At what share of Sb replaced by Bi is the lattice parameter c of In4SbAsP2 (P1) equal to 7.4738 Å, within 0.0030 Å? We answer with PBEsol runs in VASP. The search is restricted to 0, 33.3, 66.7 and 100 %, since no other settings can be run.

Start at 66.7 %: the result is 7.5112 Å. One run above the target fixes no direction, so a second is made at 33.3 %, giving 7.4924 Å. A linear estimate gives about 0 %. The nearest setting that can be run is 0 %. It gives 7.4741 Å. This lies within the tolerance, so the search ends after three runs.